Calculations with PET-OMAD-S in UPET are used to find the share of As replaced by P that gives AlGaIn4As6 (Cm) a Young's modulus of 88.8 GPa, with a tolerance of 0.8 GPa. Runs are available at 0, 16.7, 66.7, 83.3 and 100 % and at no intermediate or further settings.

At 16.7 %, the first calculation gives 74.7 GPa.

This is too low. Since one run does not show which direction to go, a second run is made at 83.3 %. It gives 84.7 GPa.

The change was in the right direction but too small. Going further, to 100 %, gives 88.2 GPa.

The result is within the tolerance, which ends the search. In total, three runs were needed.